## Finding the biaxial strain in the (010) plane that gives AlGa4In3As8 (Pm) a target volume per atom

Target: a volume per atom of 24.735 Å³ ± 0.050 Å³ for AlGa4In3As8 (Pm). The setting varied is biaxial strain in the (010) plane, and each run is a PBEsol calculation in VASP 6.6.1. The available settings are limited to -1, 0, +1 and +2 %.

The first run, at +2 %, gives 25.431 Å³. It is known that stretching a crystal usually gives it more volume. As the value at this point was too high, 0 % was chosen next and returned 24.741 Å³. The value is accepted, being within the tolerance, and the search ends.